For AlGa3As2P2 (Amm2), the strain along [010] under uniaxial stress is varied until the uniaxial stress comes to 1.2 GPa within 0.3 GPa. Method: PET-OMat-S+D3(BJ), program: UPET. The available settings are limited to -2.4, -1.2, +1.2 and +2.4 %.

The search begins at -2.4 %, which gives -2.9 GPa. The value so far is too low. Since more stretching needs more tensile stress, the next setting was taken on the side this indicates: +1.2 %, which gave 1.4 GPa. This is within the tolerance, and the search ends.